Finding the biaxial strain in the (001) plane that gives ZrTiO4 (I-4m2) a target volume per atom

Target: a volume per atom of 12.700 Å³ for ZrTiO4 (I-4m2), give or take 0.010 Å³. The setting to find is the biaxial strain in the (001) plane. Calculations are done with PBEsol in SIESTA 5.4.2. The available settings are -1, 0, +1 and +2 %. There are no runs at any other setting.

The first run is at 0 % and gives 12.785 Å³. Current value: too high. The physics says that stretching a crystal usually gives it more volume, so the next setting is -1 %, and it yields 12.706 Å³. That meets the target of 12.700 Å³ within the tolerance, which ends the search.